# Cd2SeS (P3m1): finding the share of Se replaced by Te that gives the wanted lattice parameter a

To find the share of Se replaced by Te at which the lattice parameter a of Cd2SeS (P3m1) comes to 4.310 Å (within 0.007 Å), I ran PET-OMAD-S calculations in UPET 0.3.1. Keep in mind that calculations could only be done for 0, 25, 50, 75 and 100 %.

First try: 100 %, which gives 4.341 Å. With the first run at the end of the range already too high, the search could only move one way. Running 50 % gave 4.273 Å. Linearly, the last two runs point to about 77 %. I used 75 %, the nearest setting, and got 4.308 Å. With that, the target is met within tolerance and no further runs are needed.